This section looks for a minimum direct gap of 2.20 eV, to within 0.10 eV, among 13 crystals of three elements. The minimum direct gap of each candidate is computed separately with PBEsol+D3(BJ) in SIESTA 5.4.2.

The table below lists the formation energy of each candidate from earlier calculations.

| candidate | structure | formation energy (eV/atom) |
|---|---|---|
| MgGeO3 | R-3c | -2.147 |
| CdSnO2 | P2_1/m | -1.163 |
| Cd2HgS3 | P3m1 | -0.570 |
| GaInS2 | R3m | -0.686 |
| Al5As2P3 | I-4m2 | -0.451 |
| ZnCd4Se5 | I-4m2 | -0.479 |
| Cs4SeS4 | P-43m | -0.987 |
| Ga2TeSe | P-6m2 | -0.374 |
| HgCdTe2 | P3m1 | -0.119 |
| LiCuS | half-Heusler | -0.829 |
| SrSi6N8 | Imm2 | -1.472 |
| CsCu3S2 | C2/m | -0.599 |
| KCdF3 | cubic perovskite | -2.545 |

Since earlier results for crystals of three elements mostly pair a higher formation energy with a smaller minimum direct gap, the candidates are chosen accordingly.

For the first candidate, CdSnO2, the minimum direct gap comes out as 0.98 eV.

The value is too low, so we turn to MgGeO3, whose formation energy is lower at -2.147 eV/atom. Its result is 2.25 eV.

With a result inside the tolerance, this is the crystal sought, found after two runs.